Which biaxial strain in the (0001) plane brings the mean nearest-neighbour distance of ZnSiN2 (P3m1) to 1.781 Å, within 0.001 Å, was established by successive PET-OMat-S calculations with UPET 0.3.1. Calculations are available only at -2, -1, 0, +1 and +2 %, so the search is confined to these settings.

At 0 %, the initial run yields 1.794 Å. It is known that stretching a crystal usually moves its atoms apart. As the result so far was too high, the search continued with −2 %, yielding 1.780 Å. That result falls within the tolerance, which brought the search to an end.